### Determination of the pressure at which ZrTi2N3 (P-3m1) reaches a specified minimum optical phonon frequency

The aim is to determine the pressure for which ZrTi2N3 (P-3m1) attains a minimum optical phonon frequency of 175.2 cm⁻¹, within a tolerance of 0.5 cm⁻¹. The calculations are carried out in the unnamed code with PBEsol. Calculations are available only at the following settings: 0, 2.5, 5 and 7.5 GPa.

At 0 GPa, the initial calculation yields 171.5 cm⁻¹. At the extreme setting used first, the value was too low. This leaves only the settings on one side to be tried. The run at 2.5 GPa gives 174.9 cm⁻¹. This lies within the tolerance around the target of 175.2 cm⁻¹, and the search ends after two runs.